The question: at which biaxial strain in the (110) plane does the in-plane stress of MnN (zinc blende) reach −1.518 GPa, within 0.300 GPa? Calculations with PBEsol in VASP answer it. Only the settings -2, -1, +1 and +2 % are open to us.

We begin at −2 %. The result is −4.054 GPa. At this point the value is too low. A known fact helps here: more stretching needs more tensile stress. It points the search toward +1 %. The value for +1 % is 1.254 GPa. Draw a straight line through the last two results. It meets the target near −0.6 %. We run the nearest setting, −1 %, and get −1.540 GPa. This falls within the tolerance. No further runs are needed.